### Reaching a chosen density in Ni4B3 (Pnma) by adjusting biaxial strain in the (001) plane

We want to find the biaxial strain in the (001) plane at which Ni4B3 (Pnma) attains a density of 7.872 g/cm³, to within 0.010 g/cm³. This is done with a series of calculations using r2SCAN in VASP 6.6.1. The calculations, however, can only be carried out at -3, -2, -1 and 0 %, and at no other settings.

We begin at −3 %, where the calculation yields 7.952 g/cm³. The result up to this point is too high. It is known that stretching a crystal usually lowers its density, so the setting has to be shifted accordingly, and with −1 % the calculation gives 7.800 g/cm³. Drawing a straight line through the two latest results, we expect the target near −1.9 %. We therefore run at −2 %, the closest setting available, and obtain 7.878 g/cm³. With this result inside the tolerance, the search stops, having taken three runs in total.

The runs described above are gathered in the table that follows, arranged in the order in which they were performed.

```
strain (%)	density (g/cm³)
-3	7.952
-1	7.800
-2	7.878
```